# Which of the crystals that contain titanium has the wanted elastic constant C11

Goal: among 12 crystals that contain titanium, find one whose elastic constant C11 is 327.8 GPa within 10.0 GPa. Calculations use PET-OMat-S in UPET, one crystal at a time.

We already have the formation energy of every candidate from earlier calculations. The table shows them.

| candidate | formation energy (eV/atom) |
|---|---|
| ZrTiWC2 (R3m) | −0.5964 |
| TiCuAg2 (P3m1) | 0.0694 |
| Ti3NbCo8 (P-4m2) | −0.2727 |
| TiTa2CN2 (P-3m1) | −1.1289 |
| HfTi5Sn4 (P4/m) | −0.2632 |
| TiMoCS (P-6m2) | −0.8049 |
| TiWC2 (P3m1) | 0.0420 |
| TiMoN (R3m) | −0.8244 |
| HfTiCrN3 (I4mm) | −1.3411 |
| TiMoN2 (P4/mmm) | −0.9360 |
| HfTi3AlN3 (P-6m2) | −1.4887 |
| ZrTiWN3 (P3m1) | −1.1507 |

Earlier results for crystals that contain titanium show that a higher formation energy mostly goes with a lower elastic constant C11. This guides the choice.

We calculate TiTa2CN2 first and get 453.8 GPa. The value is above the target. We move to a higher formation energy and try ZrTiWC2 (−0.5964 eV/atom), which gives 397.4 GPa. The linear estimate is a formation energy of about 0.0607 eV/atom. The closest remaining candidate is TiCuAg2, at 0.0694 eV/atom, which gives 130.5 GPa. A straight line through the last two results puts the target at a formation energy of about −0.4228 eV/atom. Of the remaining crystals, Ti3NbCo8 comes nearest (−0.2727 eV/atom). It gives 325.1 GPa. This crystal is the one we were looking for.